Among 13 crystals that contain selenium, one with a formation energy of -0.505 eV/atom (tolerance 0.050 eV/atom) is sought. The formation energy is calculated candidate by candidate using MACE-MPA-0+D3(BJ) in MACE 0.3.16. Previously calculated values of the volume per atom are as follows for each candidate.

| candidate | volume per atom (Å³) |
|---|---|
| Ga2In6Te3Se5 (Pm) | 30.488 |
| LaAlSe3 (R-3c) | 23.186 |
| Zr3Se4S2 (C2/m) | 23.703 |
| NaAl2AgSe4 (I-4) | 24.864 |
| Al2Ga9InSe3S9 (P31m) | 23.273 |
| AlGaCu2Te2Se2 (C2) | 24.228 |
| In4Se3S (Cm) | 29.391 |
| AlGaIn2Se6 (Cm) | 24.268 |
| Al4Te2SeS (P3m1) | 26.376 |
| Mg5Te3Se2 (Cm) | 29.935 |
| Mo3Se2S4 (Cm) | 18.547 |
| HgSe (zinc blende) | 29.737 |
| BiSb3Te5Se (R3m) | 31.204 |

Earlier results for crystals that contain selenium show that those with a larger volume per atom mostly have a higher formation energy, which guides the choice of candidate. The search starts with NaAl2AgSe4, which gives -0.807 eV/atom. The value is below the target. The next candidate has a larger volume per atom: Al4Te2SeS, at 26.376 Å³, which gives -0.496 eV/atom. This is the crystal being sought, so the search ends here.